Ti4Si3Ge (Fmmm): finding the strain along [001] under uniaxial stress for a given volume per atom

For Ti4Si3Ge (Fmmm), which strain along [001] under uniaxial stress gives a volume per atom of 14.642 Å³, within 0.010 Å³? Each run is a PBEsol calculation in VASP. The set of possible settings is fixed. It consists of -2.4, -1.2, 0, +1.2 and +2.4 %.

The first run is at 0 %. It gives 14.478 Å³. Because stretching a crystal usually gives it more volume and the current value is too low, the next setting to try is +1.2 %. This yields 14.557 Å³. By a linear estimate the target lies near +2.5 %. The nearest setting available is +2.4 %. Result: 14.640 Å³. The tolerance is met. The search stops here.